Out of 8 crystals of space group R3, the search looks for one with a minimum optical phonon frequency of 53.9 cm⁻¹ ± 3.0 cm⁻¹. Each candidate is calculated in turn with PET-OMAD-S+D3(BJ) in UPET.

Earlier calculations give the following values of bulk modulus for the candidates.

| candidate | bulk modulus (GPa) |
|---|---|
| Li2BiSbO6 | 78.9 |
| Li2NbBiO6 | 78.3 |
| AlGa5As4P2 | 75.5 |
| Li2BiAsO6 | 82.2 |
| Ru4Si3Ge | 213.1 |
| Li2VBiO6 | 80.4 |
| Li2BiPO6 | 84.2 |
| YScCl6 | 15.4 |

Among crystals of space group R3, a higher bulk modulus has mostly gone with a higher minimum optical phonon frequency in earlier results, and the search uses this as a guide.

Calculated first, Li2VBiO6 has a minimum optical phonon frequency of 138.1 cm⁻¹. The value is above the target. Next comes a crystal with a lower bulk modulus: AlGa5As4P2, at 75.5 GPa. Its result is 55.1 cm⁻¹. As the result falls within the tolerance, this crystal is the one the search was for.